Calculations with GFN1-xTB in tblite 0.8.0 were used to find at which biaxial strain in the (001) plane the density of SiGe (Cm) came to 3.53 g/cm³, within 0.01 g/cm³. The calculations could be set up only at the following settings: 0, +1, +2 and +3 %.

A first run was made at +3 %, giving 3.47 g/cm³. The last value was too low. The next setting, +2 %, was taken from the side indicated by the fact that stretching a crystal usually lowers its density, and the run gave 3.52 g/cm³. That value was close enough to 3.53 g/cm³, and the search stopped there, having taken two runs.